This memo tracks a search through 12 crystals that contain iron for a Debye temperature of 425.52 K, within 10.00 K. Each candidate is run separately with PET-OMat-S in UPET. The table gives the mean atomic mass of each candidate, which is known in advance.

```
candidate            mean atomic mass (u)
La3Al2FeO9 (P4/mmm)                  44.7
Fe2Co7Pd (P3m1)                      63.1
FeCoNi2 (Pmm2)                       58.0
LaFeSO2 (P4/mmm)                     51.8
Mn4Fe7RhSi4 (P-43m)                  51.6
Fe2Ni5Pt (Pmm2)                      75.0
MnFe4Pd3Pt2 (Pm)                     98.8
Zr2FeCu3 (R-3m)                      71.5
Mg2Fe3Co3C2 (P4mm)                   41.7
Fe3Ni (Cu3Au type)                   56.6
Fe5Co3Ni2 (P4/mmm)                   57.3
Fe2CoPd (I4/mmm)                     69.3
```

The choice is guided by earlier results for crystals that contain iron, where a higher mean atomic mass usually came with a lower Debye temperature.

First up is Zr2FeCu3, with a Debye temperature of 315.26 K. We fell short, so the next pick has a lower mean atomic mass. That is Fe3Ni, with 56.6 u, giving 414.08 K. Below target, so on to LaFeSO2, where the mean atomic mass is lower (51.8 u). It gives 415.59 K. Done. LaFeSO2 gives 415.59 K, close enough to 425.52 K, and it took three runs.